# The thickness of a film with (11-20) faces at which Ca2PI (R-3m) reaches a set minimum direct gap

Runs with AM05 in SIESTA 5.4.2 are used to find the thickness of a film with (11-20) faces at which Ca2PI (R-3m) reaches a minimum direct gap of 1.51 eV. A deviation of up to 0.03 eV is accepted. A prior relaxation with r2SCAN provided the structures for these calculations. Calculations are available only at 4.3, 8.6, 12.9 and 17.2 Å.

At 4.3 Å, the first run gives 2.18 eV. A value that is too high came from the first run. That run used a setting at the end of the range. The remaining candidates all lie on one side. 8.6 Å comes next. The result is 1.78 eV.

The direction is right, the step too short. The next setting is 12.9 Å. It yields 1.59 eV. The last step brought the value closer but not close enough. The search continues to 17.2 Å. The result is 1.50 eV. The target of 1.51 eV is reached within the tolerance. The search ends after four runs.